## Setting the volume per atom of Ti5C2N3 (I4/mmm) through the biaxial strain in the (110) plane

The goal is a volume per atom of 9.484 Å³ for Ti5C2N3 (I4/mmm), within 0.010 Å³. We look for the biaxial strain in the (110) plane that gives it. The runs use PBEsol in Quantum ESPRESSO 7.5. The catch is that runs exist for -1, -0.5, 0, +0.5 and +1 % and for nothing in between.

The first run is at 0 %. It gives 9.516 Å³. The value came out too high. What we know is that stretching a crystal usually gives it more volume. So -1 % is the sensible next step. It gives 9.366 Å³. Between -1 % and 0 % the value crosses the target. We try -0.5 % in that range and get 9.441 Å³. Look at -0.5 % and 0 %, which sit next to each other. The target 9.484 Å³ falls between their results. But neither one is close enough. Of the two, 0 % comes closest, at 9.516 Å³. Drawing a line between them, we would hit the target near -0.21 %.

Below is the full list of runs. Each row is one run, in the order it was made.

```
strain (%)	volume per atom (Å³)
0	9.516
-1	9.366
-0.5	9.441
```